This memo records a search for the share of Na replaced by Li at which Na6CdCl8 (Fm-3m) reaches a lattice parameter a of 10.64 Å, give or take 0.05 Å. All runs use PBE in GPAW. For this check, calculations are possible at 0, 33.3, 66.7, 83.3 and 100 % only, and I cannot add intermediate settings.

The first run, at 66.7 %, gives 10.81 Å. The result lies above the target. To see which way the value moves, I made a second run at 33.3 %. It comes out at 11.11 Å.

A linear estimate from the last two points puts the target near 86 %. I ran the closest setting, 83.3 %, and got 10.61 Å. The result is within tolerance of the target, so no further runs are needed. Total: three runs.